Selection of films with (010) faces by ionisation energy

Calculations with HSE06@PBE in GPAW 26.7.0 are used to search 13 films with (010) faces for an ionisation energy of 5.38 eV, within 0.20 eV. One candidate is calculated at a time. The calculations were performed on structures that had been relaxed beforehand with PBEsol. The following table summarises the band gap of the candidates, taken from earlier calculations.

| candidate | crystal structure | film | band gap (eV) |
|---|---|---|---|
| MgZnO2(010) | – | 11 Å, Mg at the surface | 3.5 |
| Sr3As4(010) | Fdd2 | 13.3 Å | 1.2 |
| PbCl2(010) | Pnma | 9.0 Å | 4.5 |
| Rb4PdPtC4(010) | C2/m | 8.0 Å | 1.6 |
| Li2HfO3(010) | C2/c | 4.5 Å | 3.6 |
| YTlBr4(010) | Cmmm | 5.2 Å | 4.4 |
| LiYO2(010) | P2_1/c | 6.1 Å | 4.3 |
| TaAlO4(010) | C2/c | 5.0 Å | 4.8 |
| AlBN2(010) | Cm | 4.0 Å | 2.5 |
| Al2In3SbP4(010) | Cm | 6.2 Å | 1.1 |
| AlInP2(010) | Cm | 4.0 Å | 2.9 |
| SnS(010) | Pnma | 8.1 Å | 1.7 |
| AlGaIn2As4(010) | Cm | 8.3 Å | 1.7 |

Among films with (010) faces, a larger band gap has in earlier results mostly gone with a higher ionisation energy. The choice of candidates is guided accordingly.

The first candidate is Rb4PdPtC4(010), whose ionisation energy comes out as 3.35 eV. The result lies below the target, so Li2HfO3(010) is taken next because of its larger band gap of 3.6 eV. It gives 5.92 eV. Drawing a straight line through the two most recent results gives a band gap of roughly 3.2 eV. Among those left, MgZnO2(010) (3.5 eV) is nearest and yields 6.68 eV. The result for MgZnO2(010) moved away from the target, contrary to the rule of thumb. This indicates that the band gap is not the sole factor. The search continues. Since the result exceeds the target, the next candidate should have a smaller band gap. This is AlBN2(010) (2.5 eV), which gives 5.68 eV. With the result too high, a candidate with a smaller band gap is selected, namely SnS(010) at 1.7 eV. It yields 5.49 eV. This crystal matches the target of 5.38 eV within the tolerance. The search ends after five runs.